Calculations with rVV10 in the unnamed plane-wave code were used to find, among 11 indium-doped crystals, one whose maximum gap near the Fermi level is 0.61 eV, within 0.02 eV. One candidate was calculated at a time. The table below gives the distance to the site's neighbours for each candidate, as obtained in earlier calculations.

```
candidate   crystal structure                      defect  mean distance to neighbours (Å)
GeBi2Te4                 R-3m  In-doped, cell of 28 atoms                            3.123
Sc2Ge2Te5               P-3m1  In-doped, cell of 36 atoms                            3.127
AlGa7Se5S3               P3m1  In-doped, cell of 48 atoms                            2.592
Hf2SnSe3S3               P3m1  In-doped, cell of 36 atoms                            2.661
Sn3F8                  P2_1/c  In-doped, cell of 44 atoms                            2.126
PbO                      Pbcm  In-doped, cell of 32 atoms                            2.270
Ge2Sb2Te5               P-3m1  In-doped, cell of 36 atoms                            3.134
ScGe2SbTe5               P3m1  In-doped, cell of 36 atoms                            3.140
BiSbTe3                   R3m  In-doped, cell of 35 atoms                            3.115
PtS2                CdI2 type  In-doped, cell of 27 atoms                            2.627
ZrSeS                      Cm  In-doped, cell of 36 atoms                            2.752
```

The candidates were chosen with the help of earlier results for indium-doped crystals, in which a larger distance to the site's neighbours mostly goes together with a smaller maximum gap near the Fermi level. First, In-doped Sc2Ge2Te5 was calculated, with a result of 0.38 eV. To bring the result up, In-doped BiSbTe3 was taken next, as its distance to the site's neighbours of 3.115 Å is smaller. It gave 0.39 eV. Too low a result was obtained, and the next candidate, In-doped ZrSeS, was picked for its smaller distance to the site's neighbours of 2.752 Å. Its result is 0.60 eV. With this value the target of 0.61 eV is reached within the tolerance, and this crystal was taken as the answer after three runs.